Finding a target volume per atom for CuAu3Sn4 (C2/m) by varying the biaxial strain in the (001) plane

At which biaxial strain in the (001) plane does the volume per atom of CuAu3Sn4 (C2/m) reach 22.541 Å³, within 0.020 Å³? We answer this with calculations using SevenNet-0 in SevenNet 0.13.0. Runs are available at -2, -1, 0, +1 and +2 % and at no other settings.

To begin, we try 0 %. The result is 22.660 Å³.

A value that is too high can be corrected with some basic physics: stretching a crystal usually gives it more volume. So we move to -2 %. This gives 22.492 Å³.

A straight line through the last two runs reaches the target at about -1.4 %. The nearest available setting is -1 %, which gives 22.576 Å³.

None of the available settings gives a result within the tolerance. The target of 22.541 Å³ falls between the results for -2 % and -1 %, which are neighbours. The closest is -1 %, with 22.576 Å³. Linear interpolation between the two results suggests the target would be met at about -1.4 %.